# Search for a given maximum zone-centre phonon frequency without LO shift in crystals of space group P4/nmm that contain tellurium

Aim: among 8 crystals of space group P4/nmm that contain tellurium, find one with a maximum zone-centre phonon frequency without LO shift of 224.29 cm⁻¹, within 9.00 cm⁻¹. Candidates are calculated one by one with PBE in VASP. From earlier calculations, the candidates have the following mean nearest-neighbour distances:

| candidate | mean nearest-neighbour distance (Å) |
|---|---|
| NaAuTe | 3.02 |
| NaLiTe | 2.93 |
| ZrGeTe | 2.88 |
| LaCuTeO | 2.54 |
| RbCuTe | 3.03 |
| NaCuTe | 2.88 |
| ZrSnTe | 3.02 |
| NaAgTe | 3.03 |

Earlier results for crystals of space group P4/nmm that contain tellurium show that a larger mean nearest-neighbour distance mostly goes with a lower maximum zone-centre phonon frequency without LO shift, which guides the choice.

1. The search starts with NaAgTe, which gives 132.91 cm⁻¹.
2. The result is too low. Next comes ZrGeTe, whose mean nearest-neighbour distance is smaller (2.88 Å). It gives 227.35 cm⁻¹.

This is the crystal that was wanted, and the search ends.